For SnSe (rock salt), we search for the share of Se replaced by S that gives a mean nearest-neighbour distance of 2.992 Å within 0.005 Å. The calculations use PET-MAD-S 1.6 in UPET. Only the settings 0, 25, 50, 75 and 100 % are open to calculation.

We start at 0 % and obtain 3.015 Å.

A first result above the target at the outermost setting leaves only one direction open. The search therefore turns to 25 % and finds 2.992 Å.

The value falls within the tolerance, and the search concludes here.